Among 8 point defects in crystals that contain tin we look for a crystal whose change in volume per atom is -1.645 % to within 0.100 %. Each candidate is calculated separately with r2SCAN+D3(BJ), using VASP 6.6.1.

The table below gives the distance to the site's neighbours of every candidate, taken from earlier calculations.

\begin{tabular}{lrrr}
\hline
candidate & crystal structure & defect & mean distance to neighbours (Å) \\
\hline
SnSeS & P2\_1/m & P-doped, cell of 24 atoms & 2.59 \\
Sn2Se3S & P2/m & 25\% Sb & 2.70 \\
Si3GeSnC3 & P3m1 & 8.33\% N & 2.10 \\
Si3Ge3Sn4 & Imm2 & 25\% As & 2.49 \\
TiSnSe3S & Pm & 16.7\% As & 2.64 \\
MoSnS4 & P-6m2 & Sb-doped, cell of 24 atoms & 2.58 \\
TiSn2Se3S3 & P3m1 & 12.5\% Bi & 2.74 \\
GeSn2Se6 & P-3m1 & Nb-doped, cell of 36 atoms & 2.62 \\
\hline
\end{tabular}

For point defects in crystals that contain tin, earlier results indicate that a larger distance to the site's neighbours mostly goes with a larger change in volume per atom. The search uses this relation.

1. The search begins with Si3Ge3Sn4 with 25% As, and the result is -3.117 %.
2. The last value is too low. Choosing a larger distance to the site's neighbours leads to P-doped SnSeS, with a distance to the site's neighbours of 2.59 Å, which gives -1.679 %.

This crystal is the one sought, and the search ends.